### A search among crystals that contain silicon for a given bulk modulus

Among 15 crystals that contain silicon, the target is a bulk modulus of 45.59 GPa to within 6.00 GPa. Calculations use PET-OMat-S in UPET and treat one candidate at a time. Values of volume per atom from earlier calculations are available for all candidates and are shown in the following table.

\begin{tabular}{lrr}
\hline
candidate & structure & volume per atom (Å³) \\
\hline
SrGaSi & Pmna & 24.14 \\
SiSn2O4 & spinel & 14.26 \\
Si7Pb & Pm & 22.51 \\
Zr3Hf4IrSi8 & Pm & 16.94 \\
Ru4SiGe3 & R3 & 14.30 \\
Si2Ge3Sn5 & R3m & 29.32 \\
Si3Pb2C5 & C2 & 13.21 \\
Si3SnO8 & Immm & 9.17 \\
Ni5Ir3Si6Ge2 & Pm & 13.57 \\
Ni3Pd2PtSiGe2 & Pm & 13.68 \\
Co2Ni2SiGe & P-6m2 & 11.25 \\
Ni2Pt6Si3Ge & Pm & 14.61 \\
SiGe & P3m1 & 21.98 \\
Ta2SiGe3 & Amm2 & 16.05 \\
CoPt3Si4 & Cm & 14.40 \\
\hline
\end{tabular}

For crystals that contain silicon, earlier results indicate that the bulk modulus is mostly lower where the volume per atom is larger. The choice of candidates follows this trend.

For SiGe, the first candidate, the bulk modulus comes out at 71.09 GPa. Too high. Next is Si7Pb, whose volume per atom is larger at 22.51 Å³. Result: 72.65 GPa. For Si7Pb, the rule of thumb fails: the result moved away from the target. The volume per atom alone does not settle the matter, so the search goes on. Since the value is above the target, the next candidate has a larger volume per atom: SrGaSi at 24.14 Å³, giving 47.55 GPa. The search therefore ends: this is the crystal sought.